Question: which of 9 crystals of 5 elements reaches a band gap of 2.9 eV, within 0.1 eV? I answer it one calculation at a time, with GLLB-SC in GPAW. All structures had been relaxed with r2SCAN first. The mean atomic mass is known in advance for all candidates:

| candidate | mean atomic mass (u) |
|---|---|
| CsPbHCO3 (P-6m2) | 57 |
| Zn4Be2Cd3Hg3S12 (Cm) | 67 |
| CsRbSiI5Br (Imm2) | 107 |
| BaSrHfTiO6 (Cm) | 55 |
| BaSrZrTiO6 (F-43m) | 46 |
| Mg5PbTeSe4S (Cm) | 67 |
| Zn2CdHg3Se3S3 (P31m) | 98 |
| ZnCd3TeSe2S (Pm) | 90 |
| HfAlGaMoO8 (Cm) | 42 |

Earlier results for crystals of 5 elements show that those with a higher mean atomic mass mostly have a smaller band gap. I use this to choose candidates.

Zn2CdHg3Se3S3 comes first. It gives 0.8 eV. That is below the target. Next is Zn4Be2Cd3Hg3S12, with a lower mean atomic mass of 67 u. Result: 1.8 eV. Below target. The next choice is BaSrZrTiO6, with a lower mean atomic mass of 46 u, giving 4.8 eV. A straight line through the last two results puts the target at a mean atomic mass of about 59 u. Of those left, CsPbHCO3 comes nearest, at 57 u. It gives 2.9 eV. This crystal meets the target. Done after four runs.